### Tuning the maximum zone-centre phonon frequency without LO shift of W3MoO12 (Pmm2) through the biaxial strain in the (001) plane

Which biaxial strain in the (001) plane brings the maximum zone-centre phonon frequency without LO shift of W3MoO12 (Pmm2) to 1075 cm⁻¹, give or take 6 cm⁻¹? Runs with PBEsol in the unnamed plane-wave code settle it. The available runs cover -1.6, -0.8, 0, +0.8 and +1.6 % and nothing in between.

We start at +0.8 % and obtain 997 cm⁻¹. The result lies below the target, and one run cannot tell whether to raise or lower the setting. A second run at -0.8 % probes this and gives 1052 cm⁻¹. A linear estimate based on the last two runs lands at about -1.47 %, so the next run uses -1.6 %, the nearest available setting. It gives 1077 cm⁻¹. With the target reached within the tolerance, no further runs are needed. In total the search took three runs.

The table below lists every run described above, in the order in which it was made.

| strain (%) | max. phonon at Γ, no LO shift (cm⁻¹) |
|---|---|
| 0.8 | 997 |
| -0.8 | 1052 |
| -1.6 | 1077 |